# Picking a crystal by surface energy among films with (010) faces that contain tantalum

We search 11 films with (010) faces that contain tantalum for a surface energy of 1.64 J/m², within 0.02 J/m², using EAM calculations in LAMMPS, one candidate after another. Before starting, look at the mean nearest-neighbour distance of the candidates, which earlier calculations provide:

\begin{tabular}{lrrr}
\hline
candidate & crystal structure & film & mean nearest-neighbour distance (Å) \\
\hline
TiTa(010) & Cmmm & 18.6 Å & 2.8181 \\
TaAgW3(010) & Cm & 6.8 Å & 2.7146 \\
TaWMo(010) & Fmm2 & 9.1 Å & 2.7361 \\
TiTaMo2(010) & Imm2 & 6.7 Å & 2.7454 \\
Ti2TaMo3(010) & Cmmm & 6.9 Å & 2.7535 \\
TaW2(010) & Fmmm & 11.5 Å & 2.7439 \\
Ta2WMo(010) & Immm & 4.6 Å & 2.7171 \\
TaMo(010) & Cmmm & 13.8 Å & 2.7545 \\
Ta2WMo3(010) & Amm2 & 9.2 Å & 2.7333 \\
TaW3(010) & Cmmm & 4.5 Å & 2.7156 \\
TiTa3(010) & Cmmm & 7.0 Å & 2.8100 \\
\hline
\end{tabular}

To pick the next candidate, we use a trend seen in earlier results for films with (010) faces that contain tantalum: a larger mean nearest-neighbour distance mostly comes with a lower surface energy.

1. As a first candidate, Ta2WMo3(010) gives 2.20 J/m².
2. The result is too high, so the search moves to a larger mean nearest-neighbour distance. For TiTa(010), with 2.8181 Å, the value is 1.65 J/m².

Since the result lies within the tolerance, the search is over and this crystal is the one sought.